To find the biaxial strain in the (001) plane at which C (diamond) attains a bulk modulus of 390 GPa, within 7 GPa, we performed a series of PBEsol calculations with Quantum ESPRESSO. Since runs are possible only at -2.4, -1.2, 0, +1.2 and +2.4 %, the answer is restricted to these values.

The search started from 0 %, which gives a value of 450 GPa. With the value above the target and only one run available, we probed the dependence with a calculation at +2.4 %, which gives 385 GPa. This value lies within the tolerance, so the search was complete after two runs.